The aim is to find the share of Cu replaced by Ag at which ZrZnCu2Se4 (I-42m) has a mean nearest-neighbour distance of 2.424 Å (within 0.001 Å), using PBEsol calculations carried out with VASP. Only the settings 0, 25, 50, 75 and 100 % were accessible in the calculations.

The search begins at 75 %, where the result is 2.457 Å. With the result too high and no direction yet known, a second calculation at 50 % gives 2.444 Å.

A linear estimate from the last two points puts the target near 12 %, so the next run is at 0 %, the closest available setting. It yields 2.424 Å. The result meets the target of 2.424 Å within the tolerance, which ends the search.